## Finding a crystal with a chosen transverse speed of sound among crystals of space group Fm-3m

The question here is which of 15 crystals of space group Fm-3m has a transverse speed of sound of 3.3 km/s, within 0.1 km/s. The transverse speed of sound is calculated one candidate at a time with r2SCAN in the unnamed plane-wave code.

Each candidate's mean atomic mass, which is known beforehand, is given below.

```
candidate	mean atomic mass (u)
KLaTi2O6	36.97
K2TaBiO6	56.41
Cs2WCl6	73.60
Ca2MgTeO6	32.81
Cs2InBiBr6	106.90
MnFePd6	93.66
Sr2HfPbO6	65.69
LiAg7	95.25
KLaHf2O6	63.10
Ba2AlRuO6	49.87
BaTi2PbO6	53.63
SrNb2PbO6	57.66
MnFePt6	160.16
CoPt7	178.06
K2TaSbO6	47.69
```

Among crystals of space group Fm-3m, a higher mean atomic mass has mostly gone together with a lower transverse speed of sound in earlier results. The search uses this as a guide.

1. The first candidate is Cs2InBiBr6, and its transverse speed of sound comes out as 1.3 km/s.
2. The result lies below the target. We therefore move to a lower mean atomic mass and calculate KLaTi2O6 (36.97 u), which yields 4.8 km/s.
3. From a linear estimate through the last two results, the target lies near a mean atomic mass of 66.94 u. The closest remaining candidate is Sr2HfPbO6, at 65.69 u, which gives 3.3 km/s.

Since this is within the tolerance of the target, no further crystals need to be examined.